## Screening crystals that contain mercury for a target formation energy

The question is which of 10 crystals that contain mercury has a formation energy of -0.8952 eV/atom, within 0.0300 eV/atom. We calculate the formation energy with PBEsol in VASP 6.6.1, one candidate at a time.

The candidates and their known mean atomic mass are listed in the table.

| candidate | structure | mean atomic mass (u) |
|---|---|---|
| Hg3PbS4 | Pm-3m | 117 |
| Zn3Hg3SeS5 | P3m1 | 86 |
| HgCdSe2 | Cm | 118 |
| HgTe | zinc blende | 164 |
| ZnCdHgS3 | C2 | 79 |
| MgZn3Hg2Se6 | P1 | 91 |
| LiHgAs3O6 | R3 | 48 |
| HgBiS2 | P3m1 | 118 |
| Hg2SnPbS4 | Cmmm | 107 |
| Ag2HgSiTe3S | Cm | 107 |

Earlier results for crystals that contain mercury show that those with a higher mean atomic mass mostly have a higher formation energy. We use this to guide the choice of candidates.

1. The search begins with HgCdSe2, with a formation energy of -0.3723 eV/atom.
2. The target lies lower, so we went to a crystal with a lower mean atomic mass: ZnCdHgS3, at 79 u, which gives -0.4291 eV/atom.
3. That is too high, so the next candidate should have a lower mean atomic mass. We chose LiHgAs3O6, whose mean atomic mass is 48 u, and it gives -1.1605 eV/atom.

The search has ended without a match. Taken together, the results so far and the rule that guided the search place the wanted crystal at mean atomic mass between 48 u and 79 u, but none of the untried candidates falls in that range. The nearest result came from LiHgAs3O6, at -1.1605 eV/atom.